The search covers 11 crystals of three elements. The goal is a mean nearest-neighbour distance of 2.2543 Å, within 0.0300 Å. Each candidate is calculated in turn with PET-OMat-S in UPET. Known beforehand is the mean atomic mass of every candidate:

```
candidate	structure	mean atomic mass (u)
Ba3B2N4	P2_12_12_1	54.4
InCuAu	half-Heusler	125.1
Cr4MoN5	P-6m2	37.4
ZrCu4Pd3	Im-3m	83.1
WMoN2	Pmm2	77.0
ScNbO4	Pmn2_1	33.6
SiGe2C	Pmn2_1	46.3
ScInN2	Pmmn	46.9
In4Sb3P	Pmm2	106.9
MnNiF4	Cmmm	31.6
HfTiS4	Pc	59.1
```

Among crystals of three elements, those with a higher mean atomic mass mostly have a larger mean nearest-neighbour distance. Earlier results show this. The search uses it.

The search starts with In4Sb3P, whose mean nearest-neighbour distance is 2.7348 Å. This is above the target. A candidate with a lower mean atomic mass is needed, and HfTiS4 (59.1 u) is chosen. It gives 2.4502 Å. The value is too high. So the next pick is Cr4MoN5, whose mean atomic mass is lower, at 37.4 u. It gives 2.0462 Å. The linear estimate from the last two results is a mean atomic mass of about 48.6 u. Among the remaining candidates, ScInN2 is nearest, with 46.9 u. The result is 2.2644 Å. This is the crystal sought. The search took four runs.